## Change in volume per atom of point defects in crystals that contain oxygen: selection of a candidate

The change in volume per atom of 13 point defects in crystals that contain oxygen is calculated one candidate after another with GFN1-xTB in tblite, until one is within 0.300 % of 6.887 %.

Earlier calculations provide the distance to the site's neighbours for all candidates, as listed below.

| candidate | crystal structure | defect | mean distance to neighbours (Å) |
|---|---|---|---|
| Ga2O3 | C2/m | 12.5% Ge | 1.779 |
| Ru2O3 | C2/c | 4.17% F | 2.285 |
| TiO2 | P4_2/mnm | In-doped, +1.2% biaxial strain in the (001) plane, cell of 24 atoms | 2.152 |
| AlGa3O6 | Cm | Si-doped, cell of 30 atoms | 1.665 |
| RuO2 | Pa-3 | 12.5% Bi | 2.355 |
| Ti4O5 | I4/m | N-doped, cell of 36 atoms | 2.022 |
| Ga4SnO8 | C2/m | Al-doped, cell of 26 atoms | 1.796 |
| TiO | P-62m | Zr-doped, cell of 36 atoms | 2.129 |
| IrRu3O8 | Pmmm | 6.25% N | 1.906 |
| Ga3InO6 | Cm | F-doped, cell of 30 atoms | 2.195 |
| Ti2O | CdI2 type | 5.56% N | 2.123 |
| MgGa2O4 | spinel | Li-doped, cell of 28 atoms | 2.011 |
| TiRu3O8 | Cmmm | Cl-doped, cell of 24 atoms | 2.348 |

For point defects in crystals that contain oxygen, earlier results indicate that the change in volume per atom is mostly larger when the distance to the site's neighbours is larger. This rule guided the next choice. For the first candidate, Cl-doped TiRu3O8, the result is 6.570 %. The value is under the target. Next is RuO2 with 12.5% Bi, whose distance to the site's neighbours is larger, at 2.355 Å. The result is 6.681 %. The search ends here, as this crystal fits the target. In total, two runs were made.